# Control of band gap in SiO2 (rutile) by biaxial strain in the (001) plane

The aim is to find the biaxial strain in the (001) plane at which SiO2 (rutile) has a band gap of 5.815 eV, within 0.030 eV. The band gap is calculated with RPBE in Quantum ESPRESSO 7.5. The crystal structures were relaxed beforehand with PBEsol. The available settings are limited to -2, -1, 0, +1 and +2 %.

The search begins at 0 %, with a result of 5.449 eV. Being below the target, this result alone does not show which way to move. A run at -1 % gives 5.625 eV. A straight line through the last two runs reaches the target at about -2.1 %. The nearest available setting is -2 %, which gives 5.808 eV. The target value 5.815 eV is reached within the tolerance, which ends the search.